**Ionisation energy screening across films that contain magnesium**

This section searches 11 films that contain magnesium for one with an ionisation energy of 6.15 eV to within 0.10 eV, calculating the ionisation energy of each candidate in turn with HISS in the unnamed plane-wave code. The crystal structures were relaxed beforehand with HSE06. For each candidate, the band gap from earlier calculations is as follows.

<table>
<tr><th>candidate</th><th>crystal structure</th><th>film</th><th>band gap (eV)</th></tr>
<tr><td>SrMg2As2(11-20)</td><td>P-3m1</td><td>4.4 Å</td><td>2.2</td></tr>
<tr><td>Mg2ZnCdSe4(100)</td><td>I-42m</td><td>8.9 Å</td><td>1.5</td></tr>
<tr><td>Mg2CdSeS2(100)</td><td>Cmc2_1</td><td>18.5 Å</td><td>4.0</td></tr>
<tr><td>MgSiO3(110)</td><td>Cmcm</td><td>10.3 Å</td><td>6.2</td></tr>
<tr><td>MgHgTe2(110)</td><td>I-42d</td><td>6.8 Å</td><td>2.5</td></tr>
<tr><td>Sr2MgSb2(100)</td><td>Cmc2_1</td><td>9.5 Å</td><td>1.2</td></tr>
<tr><td>Mg2CdHgTe4(11-20)</td><td>P3m1</td><td>9.2 Å</td><td>2.6</td></tr>
<tr><td>La2MgMnO6(11-20)</td><td>R-3</td><td>11.0 Å</td><td>3.8</td></tr>
<tr><td>MgTiO3(11-20)</td><td>R3c</td><td>5.1 Å</td><td>5.8</td></tr>
<tr><td>MgNiO3(0001)</td><td>R-3</td><td>13.5 Å</td><td>3.4</td></tr>
<tr><td>MgZn2P2(11-20)</td><td>P-3m1</td><td>7.8 Å</td><td>1.9</td></tr>
</table>

The selection uses a trend seen in earlier results for films that contain magnesium: a larger band gap mostly comes with a higher ionisation energy. The first candidate is MgSiO3(110). Its ionisation energy comes out as 7.84 eV. This is too high, so a crystal with a smaller band gap is next: Mg2CdSeS2(100), with a band gap of 4.0 eV. It gives 7.15 eV. The result is too high. MgHgTe2(110), with a smaller band gap of 2.5 eV, follows and gives 6.02 eV. From the last two results, a linear estimate places the target at a band gap of about 2.7 eV. The candidate nearest to this is Mg2CdHgTe4(11-20), with a band gap of 2.6 eV. It gives 6.16 eV. With 6.16 eV, Mg2CdHgTe4(11-20) lies within the tolerance. The search ends after four runs.